How I found the biaxial strain in the (10-10) plane for a chosen density in Nb2CN (P-3m1)

The question is at which biaxial strain in the (10-10) plane the density of Nb2CN (P-3m1) reaches 8.058 g/cm³, within 0.010 g/cm³. I answered it with PBEsol calculations in VASP. Runs are only possible at -0.75, 0, +0.75 and +1.5 %, so I'll stick to those.

I started at 0 % and got 8.222 g/cm³.

At this point the value is too high. Since stretching a crystal usually lowers its density, I moved to +1.5 %, which gave 8.059 g/cm³.

That falls inside the tolerance, and the search took two runs in total.